At which biaxial strain in the (0001) plane does ZnCoTeO (R3m) reach a density of 6.59 g/cm³, within 0.01 g/cm³? PBE calculations in VASP answer this. The calculations can be run at -0.5, 0, +0.5 and +1 % and at no other setting.

First, at 0 %, the result is 6.56 g/cm³.

Value too low. Since stretching a crystal usually lowers its density, next: −0.5 %, giving 6.59 g/cm³. The answer is −0.5 %, where the value is 6.59 g/cm³, found in two runs.